## How I found the strain along [1-100] under uniaxial stress for a chosen transverse strain in SiC (R3m)

Here the goal is a transverse strain of 0.21 % for SiC (R3m), to within 0.04 %, by adjusting the strain along [1-100] under uniaxial stress. I did the calculations with MEAM in LAMMPS 22 Jul 2025. For this I'm restricted to runs at -1.6, -0.8, +0.8 and +1.6 %.

First I tried −1.6 %. That gives 0.39 %. At this point the value is too high. Since a crystal that is stretched in one direction usually shrinks across it, I moved to +0.8 %, which gave −0.19 %. From a linear estimate on the last two runs, the target should be at about −0.86 %. I went with −0.8 %, the nearest option, and it gives 0.19 %. This is close enough to 0.21 %, so no further runs were needed.

To sum up, here is each run in the sequence I carried them out:

```
strain (%)  transverse strain (%)
−1.6                         0.39
0.8                         −0.19
−0.8                         0.19
```